### Ca4Bi2O (I4/mmm): finding the share of Bi replaced by As that gives the wanted mean nearest-neighbour distance

At what share of Bi replaced by As does the mean nearest-neighbour distance of Ca4Bi2O (I4/mmm) reach 2.62 Å, within 0.01 Å? We answer this with PBEsol calculations in VASP. Pick from 0, 25, 50, 75 and 100 %. Those are the only settings we can run.

The first try is at 50 %, and it gives 2.64 Å.

Too high. We do not yet know which way the setting should move. A second run at 75 % gives 2.59 Å.

The settings 50 % and 75 % are neighbours, and the target of 2.62 Å lies between their results. Neither result is within the tolerance, though. The closest is 50 %, with 2.64 Å. A straight line between the two results reaches the target at about 60 %.